Task: find which of 13 crystals of space group Pmmn had a volume per atom of 15.9 Å³, within 0.3 Å³. The volume per atom was calculated with r2SCAN+D3(BJ) in VASP 6.6.1, one candidate at a time. Listed below is the mean atomic mass of each candidate, known in advance.

| candidate | mean atomic mass (u) |
|---|---|
| AlClO | 26 |
| ReMoS4 | 68 |
| TiClO | 33 |
| WMoSe4 | 99 |
| LaTe2 | 131 |
| CuTe | 96 |
| VClO | 34 |
| WMoS4 | 68 |
| CuS | 48 |
| ZrBrN | 62 |
| ZrIN | 77 |
| CuSe | 71 |
| TiBrO | 48 |

For crystals of space group Pmmn, earlier results showed mean atomic mass and volume per atom rising together: where the mean atomic mass was higher, the volume per atom was mostly larger as well. The candidates were chosen accordingly.

First candidate: CuSe. Its volume per atom came out as 17.9 Å³. Result too high. Moved to a lower mean atomic mass with ZrBrN (62 u): 21.5 Å³. The result for ZrBrN moved away from the target, against the rule of thumb, so the mean atomic mass was not all that counted. The search went on. To bring the value down toward the target, a lower mean atomic mass was tried: AlClO, at 26 u, which gave 14.6 Å³. A linear estimate gave a mean atomic mass of about 33 u for the target. Among the remaining crystals, TiClO (33 u) came nearest. It gave 16.0 Å³. The value fell within the tolerance, so the search ended with this crystal.